Using SevenNet-l3i5 in SevenNet 0.13.0, we calculate the transverse speed of sound of 11 crystals of space group R3m one by one until a value of 2.85 km/s, within 0.07 km/s, is found. Earlier calculations provide the volume per atom of each candidate, listed as follows.

```json
[
  {"candidate": "RuBiO3", "volume per atom (Å³)": 13.6},
  {"candidate": "NiPtRu2Si8", "volume per atom (Å³)": 14.8},
  {"candidate": "NbWC", "volume per atom (Å³)": 13.6},
  {"candidate": "Zn2Cd3Te5", "volume per atom (Å³)": 33.6},
  {"candidate": "Cs2HfI3Br3", "volume per atom (Å³)": 43.8},
  {"candidate": "VWN", "volume per atom (Å³)": 11.4},
  {"candidate": "MgSc3ZnAlO8", "volume per atom (Å³)": 11.6},
  {"candidate": "AlInCdO4", "volume per atom (Å³)": 12.7},
  {"candidate": "B5SbAs4", "volume per atom (Å³)": 14.7},
  {"candidate": "Zn7SeS6", "volume per atom (Å³)": 20.7},
  {"candidate": "TiWCN", "volume per atom (Å³)": 10.2}
]
```

The choice of candidates follows a trend from earlier results for crystals of space group R3m: a larger volume per atom mostly comes with a lower transverse speed of sound.

The calculation begins with Zn2Cd3Te5 and yields 1.62 km/s. Since the result falls short of the target, the next candidate has a smaller volume per atom. This is Zn7SeS6 (20.7 Å³), which gives 2.61 km/s. Drawing a straight line through the last two points gives a volume per atom of about 17.6 Å³ for the target. NiPtRu2Si8, with 14.8 Å³, is the nearest of those left and gives 1.71 km/s. With NiPtRu2Si8, the result departs further from the target, contrary to expectation. Factors other than the volume per atom therefore matter, and we continue. Being below the target, the result calls for a smaller volume per atom. The next candidate, TiWCN at 10.2 Å³, gives 2.89 km/s. This crystal is therefore the one sought, found after four runs.